This section looks for a change in volume per atom of 5.86 %, within 0.20 %, among 9 point defects in crystals that contain nitrogen. We compute the change in volume per atom of each candidate separately, with PBEsol in VASP. Earlier calculations provide the distance to the site's neighbours for each candidate, as listed in the table.

```
candidate  crystal structure                      defect  mean distance to neighbours (Å)
NbMo3CN3                P3m1   O-doped, cell of 32 atoms                             2.25
AlGaPN                    Pm  Ge-doped, cell of 32 atoms                             2.40
AlIn2N3                 P3m1  Si-doped, cell of 24 atoms                             1.85
TiN                rock salt  As-doped, cell of 32 atoms                             2.33
HfTi6N7               I4/mmm                     7.14% S                             2.49
Nb3CN2                 P-6m2   P-doped, cell of 24 atoms                             2.35
TaNb3N4                   Cm   C-doped, cell of 24 atoms                             2.22
TaNb4N5                 Amm2                      20% Cl                             2.74
Si3Ge3N8                Imm2  Sb-doped, cell of 28 atoms                             2.07
```

Earlier results for point defects in crystals that contain nitrogen show that those with a larger distance to the site's neighbours mostly have a larger change in volume per atom. This guides the choice of candidate.

O-doped NbMo3CN3 is calculated first. It gives 0.48 %. The result is too low. We turn to a larger distance to the site's neighbours and choose HfTi6N7 with 7.14% S (2.49 Å). It yields 5.80 %. This is the crystal that was looked for. The search took two runs.